**Finding the pressure that gives ScVGaAs (Pmn2_1) a chosen lattice parameter b**

Suppose we need the lattice parameter b of ScVGaAs (Pmn2_1) to be 6.6263 Å, within 0.0100 Å. We find the pressure that achieves this by calculating with PBEsol in VASP 6.6.1 at one setting after another. Runs were not possible at arbitrary settings. We could use 0, 4, 8, 12 and 16 GPa and no others.

A first run at 0 GPa returns 6.7102 Å. The result so far is too high. Since pressure usually shortens the lattice parameters, the next setting should lie on the side that corrects this, so we ran 4 GPa, which gave 6.6324 Å. This meets the target within the tolerance, and the search stops here. All together, two runs were made.